# Matching a prescribed band gap within sheets that contain zirconium

Calculations with PBEsol in VASP, carried out for one candidate at a time, are used to find which of 13 sheets that contain zirconium has a band gap of 1.774 eV within 0.070 eV.

The mean nearest-neighbour distance of every candidate is known from earlier calculations and is given in the following table.

```
candidate   mean nearest-neighbour distance (Å)
ZrWS4                                    2.4458
Zr4TeSe4S3                               2.6131
ZrHfTiSnS8                               2.4809
ZrMoS4                                   2.4367
ZrMoTe4                                  2.7719
ZrMoSe4                                  2.5678
Zr2HfS6                                  2.5358
ZrPbPBr                                  2.6549
ZrPtSn2S8                                2.4538
Zr2HfTiS8                                2.4722
Zr2BrN2Cl                                2.3533
Zr2HfSe6                                 2.6592
ZrHfBr2N2                                2.3689
```

Earlier results for sheets that contain zirconium show that those with a larger mean nearest-neighbour distance mostly have a smaller band gap. This trend guides the choice of candidates. The initial calculation, for Zr2HfS6, yields 1.035 eV. Since the result is too low, ZrHfBr2N2 is chosen next for its smaller mean nearest-neighbour distance (2.3689 Å). Its calculation yields 1.762 eV. The result matches the target of 1.774 eV within the tolerance, so this is the crystal that was looked for.